### A search among crystals that contain oxygen for a prescribed minimum direct gap

Among 11 crystals that contain oxygen, a crystal is sought whose minimum direct gap equals 2.52 eV to within 0.20 eV. Candidates are calculated one after the other with r2SCAN in VASP 6.6.1. Prior to these calculations, all structures were relaxed with PBE.

The following table gives the mean atomic mass of every candidate, which is known in advance.

```
candidate,mean atomic mass (u)
LaLuO3 (I4/mcm),72.4
ScPO4 (I-4),23.3
MgCdPb2O6 (R3),64.7
ScAlCu2O4 (C2/m),32.9
BaZrAl2O6 (P4/mmm),37.9
BaSrZr2O6 (R3m),50.3
Y2Si2O7 (C2/m),31.5
BeSO4 (F-43m),17.5
MgZn4Cd3O8 (P3m1),46.9
TiSnO4 (Cmmm),38.4
Sr2CaTi2O7 (I4mm),35.3
```

For crystals that contain oxygen, earlier results indicate that the minimum direct gap is mostly smaller where the mean atomic mass is higher. The choice of the next candidate follows this. For TiSnO4, the first candidate, the calculated minimum direct gap is 2.03 eV. Since the value is too low, a candidate with a lower mean atomic mass follows, namely Sr2CaTi2O7 with 35.3 u. The calculation gives 2.61 eV. This crystal is the one looked for, and no further candidates need to be examined.